At what shear strain between [110] and [001] does the minimum direct gap of MgSe (rock salt) come to 2.208 eV, within 0.010 eV? This is settled by calculations with Quantum ESPRESSO 7.5 using PBEsol. In practice this question can only be addressed at 0, +1.8, +3.6 and +5.4 %, since these are the only settings at which runs are possible.

A calculation at 0 % provides the starting value of 2.503 eV. A value that is too high at the very end of the range leaves only the settings on one side to be tried, and the search accordingly moved to +3.6 %, where the result was 2.313 eV. The last two results, joined by a straight line, point to a setting of about +5.6 %. The nearest one, +5.4 %, gives 2.206 eV. This lies within the tolerance, and the search ended there.